Identification of a crystal with a specified ionisation energy among films with (001) faces

Among 9 films with (001) faces, a crystal with an ionisation energy of 6.954 eV ± 0.100 eV is sought. Candidates are calculated one after another using GPAW at the PBE level. These calculations start from structures relaxed with a different method, r2SCAN.

For each candidate, the band gap has been obtained in earlier calculations. These values are listed here.

| candidate | crystal structure | film | band gap (eV) |
|---|---|---|---|
| MgF2(001) | Pa-3 | 9.9 Å | 5.7 |
| SnSe(001) | rock salt | 15.0 Å | 0.1 |
| SiGeO4(001) | C2 | 19.0 Å | 3.2 |
| InAs(001) | Pa-3 | 11.1 Å | 0.4 |
| AuTeI(001) | P2_1/c | 10.7 Å | 1.0 |
| MgS(001) | rock salt | 12.9 Å | 2.8 |
| TaNO(001) | P2_1/c | 10.3 Å | 1.8 |
| ZnS(001) | P4_2/mnm | 7.6 Å | 2.7 |
| NaIO4(001) | I4_1/a | 14.7 Å | 2.4 |

The choice of candidates is guided by earlier results for films with (001) faces, in which a larger band gap mostly goes with a higher ionisation energy.

1. SiGeO4(001) was calculated first and yielded 8.050 eV.
2. Since the value was above the target, TaNO(001) was tried next, with a smaller band gap of 1.8 eV. The result was 6.946 eV.

The target of 6.954 eV is thereby met within the tolerance, and this crystal is identified as the one sought.